**Finding the biaxial strain in the (001) plane that gives GaCuSe2 (I-42d) a chosen mean nearest-neighbour distance**

Calculations in VASP with r2SCAN are used here. They should find the biaxial strain in the (001) plane at which GaCuSe2 (I-42d) reaches a mean nearest-neighbour distance of 2.4152 Å, within 0.0010 Å. Only a limited set of settings is available. It consists of -1.2, 0, +1.2 and +2.4 %.

We start at +2.4 %. The result is 2.4348 Å. We know that stretching a crystal usually moves its atoms apart. The current value is too high. This points to +1.2 % as the next setting. The result is 2.4248 Å.

The linear estimate from the last two runs is 0.0 %. Nearest to that is 0 %, which gives 2.4149 Å. It meets the tolerance. In total the search took three runs.